The aim is a volume per atom of 10.05 Å³ for W4MoN5 (P-6m2), within 0.01 Å³, by changing the strain along [0001] under uniaxial stress. Each setting was calculated with PBEsol, using CP2K. Keep in mind that we can only run the calculations at 0, +1, +2 and +3 %, so the answer has to be one of those settings.

The first run, at +1 %, gives 10.09 Å³.
The current result is too high, and stretching a crystal usually gives it more volume. Putting those two together, the next setting to try was 0 %. It gave 10.05 Å³.
That meets the target: at 0 % the value is 10.05 Å³, close enough to 10.05 Å³. It took two runs in all.